Out of 10 crystals that contain silicon, the aim was to find one with a mean nearest-neighbour distance of 2.42 Å, allowing 0.03 Å. Candidates were calculated one after another with PBEsol in VASP. The table below listed the candidates with their mean atomic mass, which was known before the search began.

```
candidate,mean atomic mass (u)
HfNi6Si3Ge3 (P-6m2),64.1
Si5GeSb8 (Cc),84.8
Hf2Co4SiGe (P4/mmm),86.7
Mg2SiO4 (I-42d),20.1
Si3GeC4 (P3m1),25.6
SiGePb2 (R3m),128.8
HfNiSiGe (Pmn2_1),84.5
Hf3Si3N8 (C2),52.3
Ag2HgSiSe3O (Cm),87.2
Co6Ni2Si3Ge (Pm),52.3
```

Earlier data on crystals that contain silicon showed a higher mean atomic mass mostly paired with a larger mean nearest-neighbour distance. The next candidate was chosen with this in mind.

1. For the first candidate, Si3GeC4, the calculation gave 1.90 Å.
2. The value lay below the target, so the search moved to a higher mean atomic mass. For Si5GeSb8, with 84.8 u, the calculation gave 2.61 Å.
3. According to a straight line through the two latest points, the target corresponded to a mean atomic mass near 69.0 u. We chose HfNi6Si3Ge3, whose mean atomic mass of 64.1 u came closest, and obtained 2.40 Å.

With the value inside the tolerance around the target of 2.42 Å, this crystal was the answer, found after three runs.